This brief searches 11 crystals of space group Cmmm for one whose density of states near the Fermi level is 0.115 states/eV per atom, to within 0.020 states/eV per atom. Each candidate is calculated in turn with PBE+D3(BJ), using VASP. The mean nearest-neighbour distance of each candidate is known from earlier calculations and is listed below.

```
candidate	mean nearest-neighbour distance (Å)
TiSiN2F2	1.8977
OsI2Br2	2.5493
ScAuH4	1.7273
InAuH4	1.7117
Ni2Pt3Si3Ge2	2.4186
AlAuH4	1.6394
GaAuH4	1.6104
Co3Ni2Si3Ge2	2.3479
CdHgH2F2	2.0823
GaAuBr4	2.6098
Ni2Ir3Si3Ge2	2.4139
```

Within crystals of space group Cmmm, those with a larger mean nearest-neighbour distance have mostly shown a higher density of states near the Fermi level in earlier results, and this guides the search. First in line is GaAuBr4, with a calculated value of 0.189 states/eV per atom. To bring the value down, the search moves to a smaller mean nearest-neighbour distance. With 2.5493 Å, OsI2Br2 is chosen, and it gives 0.911 states/eV per atom. Against expectation, OsI2Br2 gives a value further from the target, so the mean nearest-neighbour distance is only part of the picture. The search continues. To bring the value down, the search moves to a smaller mean nearest-neighbour distance. With 1.6104 Å, GaAuH4 is chosen, and it gives 0.034 states/eV per atom. A linear estimate from the last two results places the target near a mean nearest-neighbour distance of 1.6971 Å. The closest remaining candidate is InAuH4 (1.7117 Å), which yields 0.076 states/eV per atom. Next comes ScAuH4, whose mean nearest-neighbour distance of 1.7273 Å is closest to the linear estimate of 1.8058 Å. Its result is 0.129 states/eV per atom. The result is close enough to 0.115 states/eV per atom, so this crystal is the one the search was looking for.